Using the unnamed code with r2SCAN, isotopically pure lattice thermal conductivity at 300 K is calculated candidate by candidate to find which of 10 crystals of space group P3m1 reaches 12.38 W/(m K) within 1.00 W/(m K).

The table below lists the known mean atomic mass of every candidate.

```
candidate   mean atomic mass (u)
Al6SbAs4P                     51
AlIn2Sb2As                    96
Ga3InAs2P2                    67
AlIn3As4                      84
AlIn5As3P3                    77
AlIn3P4                       62
AlIn2AsP2                     66
AlGa5As2P4                    54
Cd6Te3Se2S                   104
AlIn3Sb4                     107
```

For crystals of space group P3m1, earlier results show that a higher mean atomic mass mostly goes with a lower isotopically pure lattice thermal conductivity at 300 K. This trend guides the choice of the next candidate.

First in line is AlIn5As3P3, with an isotopically pure lattice thermal conductivity at 300 K of 23.62 W/(m K). A higher mean atomic mass is needed, and AlIn2Sb2As (96 u) is calculated next, returning 13.05 W/(m K). This identifies the crystal sought, which concludes the search.